Hf4Ta3 (Imm2): adjusting the pressure to obtain a set lattice parameter a

The aim of this part was to find the pressure at which the lattice parameter a of Hf4Ta3 (Imm2) reached 2.883 Å, within 0.004 Å. To answer this, calculations were run with AM05 in SIESTA. Runs were possible only at the settings 0, 3, 6 and 12 GPa, so the calculations were limited to these values.

At 0 GPa, the first calculation gave 2.913 Å. At this point the value was too high. From physics, pressure usually shortens the lattice parameters. Following this, 3 GPa was run next and gave 2.891 Å.

The last step had gone in the right direction but not far enough, so the next run was at 12 GPa, further on. This gave 2.830 Å. Because the target lay between the values at 3 GPa and 12 GPa, the next run was placed at 6 GPa, in between, and it gave 2.870 Å. The search ended without a suitable setting. The target of 2.883 Å lay between the results for 3 GPa and 6 GPa, which are neighbouring settings, but neither result was within the tolerance. The closer one was 3 GPa, with 2.891 Å, and a straight line between the two results reached the target at about 4.1 GPa.

Every calculation mentioned so far is shown in the table below, listed in the order in which it was run.

| pressure (GPa) | a (Å) |
|---|---|
| 0 | 2.913 |
| 3 | 2.891 |
| 12 | 2.830 |
| 6 | 2.870 |